Among 11 films with (10-10) faces, a crystal with an ionisation energy of 4.394 eV within 0.090 eV is sought. The candidates are calculated one after another with PBEsol in VASP. The calculations were carried out on structures that had already been relaxed with PBE. As a starting point, the band gap of each candidate, as determined in earlier calculations, is shown below.

| candidate | crystal structure | film | band gap (eV) |
|---|---|---|---|
| BN(10-10) | wurtzite | 13.3 Å | 3.8 |
| Zn3CdO4(10-10) | – | 11 Å, Cd at the surface | 0.4 |
| KAlMo2O8(10-10) | P-3m1 | 9.7 Å | 0.6 |
| K2Si2Pb2O7(10-10) | P-3 | 14.9 Å | 3.1 |
| BaLiBi(10-10) | P-62m | 21.8 Å | 0.4 |
| B6As2PN3(10-10) | P31m | 13.4 Å | 0.2 |
| Pb6SeS5(10-10) | P-3m1 | 7.4 Å | 0.9 |
| Cs2BrCl(10-10) | R-3m | 8.9 Å | 3.2 |
| LaCl3(10-10) | P6_3/m | 13.2 Å | 3.7 |
| Sc2GaN3(10-10) | P-3m1 | 10.9 Å | 1.0 |
| MgS(10-10) | P6_3mc | 7.0 Å | 2.7 |

For films with (10-10) faces, it is known from earlier results that the ionisation energy is mostly higher where the band gap is larger. This relation served as a guide in the search.

For BN(10-10), the first crystal calculated, the ionisation energy comes out as 6.498 eV. The value is too high, and Sc2GaN3(10-10), having a smaller band gap of 1.0 eV, is therefore examined. It gives 4.381 eV. At 4.381 eV, Sc2GaN3(10-10) lies within the tolerance, and two runs were required to find it.